Target: a mean nearest-neighbour distance of 2.1263 Å (tolerance 0.0010 Å) for TaRuPb2O6 (P4/mmm), adjusted through the biaxial strain in the (110) plane. Method: PBEsol, Quantum ESPRESSO 7.5. Within this data set, the setting takes the values -2, -1, 0, +1 and +2 % only.

At 0 %, the first calculation yields 2.1198 Å. Because stretching a crystal usually moves its atoms apart and the present value is too low, setting +2 % was taken next. It gave 2.1319 Å. The last two results, connected by a straight line, meet the target at about +1.1 %. At +1 %, the closest available setting, the result is 2.1258 Å. With this result inside the tolerance, the search is complete. It required three runs.